Among 10 point defects in crystals that contain cadmium, we look for one with a defect formation energy of 2.94 eV, within 0.30 eV. The defect formation energy is calculated for one candidate at a time with LDA in the unnamed code.

Previous calculations have established the maximum shift of a host atom of every candidate. These values are collected in the following table.

```json
[
  {"candidate": "Zn2CdHg2Te5", "crystal structure": "Cm", "defect": "Hg-on-Zn antisite (site 2 of 2), cell of 30 atoms", "max. shift of a host atom (Å)": 0.17},
  {"candidate": "MgSc4Al2Cd", "crystal structure": "R-3m", "defect": "Sc-on-Cd antisite, cell of 32 atoms", "max. shift of a host atom (Å)": 0.09},
  {"candidate": "CdPbTe2", "crystal structure": "R-3m", "defect": "Te-on-Cd antisite, cell of 28 atoms", "max. shift of a host atom (Å)": 0.08},
  {"candidate": "ZnCd3Te4", "crystal structure": "P-43m", "defect": "Cd-on-Zn antisite, cell of 32 atoms", "max. shift of a host atom (Å)": 0.15},
  {"candidate": "Cd7Te2S5", "crystal structure": "R3m", "defect": "Cd vacancy (site 2 of 7), cell of 41 atoms", "max. shift of a host atom (Å)": 0.51},
  {"candidate": "Zn3BeCd4Te8", "crystal structure": "Pm", "defect": "Zn-on-Cd antisite (site 2 of 4), cell of 32 atoms", "max. shift of a host atom (Å)": 0.16},
  {"candidate": "Mg3Cd5Te6Se2", "crystal structure": "R3m", "defect": "Mg-on-Cd antisite (site 2 of 5), cell of 48 atoms", "max. shift of a host atom (Å)": 0.02},
  {"candidate": "YInCdO4", "crystal structure": "R3m", "defect": "In vacancy, cell of 27 atoms", "max. shift of a host atom (Å)": 0.41},
  {"candidate": "Be5CdO6", "crystal structure": "Cm", "defect": "O vacancy (site 5 of 6), cell of 35 atoms", "max. shift of a host atom (Å)": 0.51},
  {"candidate": "MgCdS2", "crystal structure": "P3m1", "defect": "S interstitial, cell of 37 atoms", "max. shift of a host atom (Å)": 1.06}
]
```

For point defects in crystals that contain cadmium, earlier results suggest a useful rule: where the maximum shift of a host atom is larger, the defect formation energy is mostly higher too. This helps decide which candidate to try.

For the Zn-on-Cd antisite in Zn3BeCd4Te8, tried first, the defect formation energy is -0.12 eV. The result is below the target. Turning to a crystal with a larger maximum shift of a host atom, we pick the Cd vacancy in Cd7Te2S5 (0.51 Å) and get 2.90 eV. With 2.90 eV, the Cd vacancy in Cd7Te2S5 meets the target of 2.94 eV. The search took two runs.